## Identifying a crystal with the target maximum gap near the Fermi level among point defects in crystals that contain antimony

To find a maximum gap near the Fermi level of 1.048 eV within 0.060 eV among 16 point defects in crystals that contain antimony, candidates are calculated one at a time with r2SCAN+D3(BJ) in VASP.

Values of distance to the site's neighbours for all candidates, taken from earlier calculations, are as follows.

| candidate | crystal structure | defect | mean distance to neighbours (Å) |
|---|---|---|---|
| BiSbSe3 | Pnma | 25% Sn | 3.0269 |
| Sb2Te2Se | R-3m | Ge-doped, cell of 35 atoms | 2.9712 |
| Sb2AsS2 | C2/m | Te-doped, cell of 30 atoms | 2.8205 |
| BiSb3Te6 | R3m | As-doped, cell of 30 atoms | 2.7478 |
| Sb2Te3 | R-3m | Bi-doped, cell of 35 atoms | 3.0342 |
| SbBr3 | R-3 | Sn-doped, cell of 32 atoms | 2.8107 |
| BiSbTe2Se | R3m | Cl-doped, cell of 30 atoms | 3.0116 |
| Sb4Te5Se | R3m | S-doped, cell of 40 atoms | 2.7047 |
| SbI3 | R-3 | 25% Zn | 2.8527 |
| InSbTe2Se | R3m | As-doped, cell of 35 atoms | 3.0131 |
| Ga5SbAs4 | R3m | Zn-doped, cell of 30 atoms | 2.4405 |
| Bi2Sb4Te9 | Cm | Br-doped, cell of 30 atoms | 3.2600 |
| Bi3SbTe6 | R3m | 5.56% As | 2.8190 |
| Bi5SbTe5Se4 | P3m1 | 25% I | 3.2140 |
| Sb4Se3S3 | Pm | 8.33% As | 2.7035 |
| Sb2S3 | C2/m | Ge-doped, cell of 30 atoms | 2.3711 |

Among point defects in crystals that contain antimony, a larger distance to the site's neighbours has mostly gone with a smaller maximum gap near the Fermi level in earlier results. The choice is guided by this. For the first candidate, Zn-doped Ga5SbAs4, the maximum gap near the Fermi level is 0.320 eV. The value falls short of the target, so Ge-doped Sb2S3, with a smaller distance to the site's neighbours of 2.3711 Å, comes next and gives 1.015 eV. This result is within tolerance of the target, so this is the crystal sought.